### How the biaxial strain in the (0001) plane is chosen to give HfSnS4 (P3m1) a wanted in-plane stress

At which biaxial strain in the (0001) plane does the in-plane stress of HfSnS4 (P3m1) come to -3.703 GPa, within 0.300 GPa? This is found out here by a series of calculations with PBE+D3(BJ), carried out in VASP. For this question, the settings at which runs can be carried out are -2, -1, +1 and +2 %, and no others.

The search is started at -1 %, where -1.717 GPa is obtained. The result obtained so far is too high. This can be corrected by using the fact that more stretching needs more tensile stress. On that basis -2 % is chosen, giving -3.531 GPa. The required accuracy has been reached, and the search is finished with two runs.